The aim here is to find the biaxial strain in the (001) plane at which SiGe2 (I-4m2) attains a mean nearest-neighbour distance of 2.443 Å, to within 0.001 Å. The answer comes from calculations with MACE-MPA-0, run in MACE 0.3.16. Within this study, a crystal can be computed at -1, 0, +1 and +2 % only.

The search begins at +1 %, where the result is 2.434 Å.

It is well established that stretching a crystal usually moves its atoms apart. As the current result was too low, the setting +2 % was the sensible next choice, and it returned 2.443 Å. The result falls within the tolerance, which concludes the search.